### Mean nearest-neighbour distance of InAlN2 (P3m1) as a function of biaxial strain in the (11-20) plane

Which biaxial strain in the (11-20) plane gives InAlN2 (P3m1) a mean nearest-neighbour distance of 1.957 Å, to within 0.002 Å? Calculations with PET-OMat-S in UPET 0.3.1 are used to find out. Consider only -2, -1, 0, +1 and +2 %, since runs at any other setting are not possible here.

Start with 0 %. The result is 1.967 Å. With the value too high, the next setting is chosen on the side indicated by the fact that stretching a crystal usually moves its atoms apart. This is -1 %, and the result is 1.956 Å.

The tolerance is satisfied, and the search is complete. An interpolation between the calculated points places an exact 1.957 Å at roughly -0.91 %.